At which share of As replaced by Sb does GaAlAs2 (P-4m2) reach a mean nearest-neighbour distance of 2.686 Å, to within 0.010 Å? This is settled by PBE calculations run in GPAW. Only 0, 25, 50, 75 and 100 % are available as settings for the runs.

At 25 %, the first calculation returns 2.513 Å.

This falls short of the target, but a single result does not fix the direction, so the second calculation is placed at 50 %. It comes out at 2.547 Å.

Right direction, too short a step. Moving on to 75 % gives 2.580 Å.

Still short of the target, though the direction was right. Next is 100 %, with 2.690 Å.

This meets the tolerance. Search finished.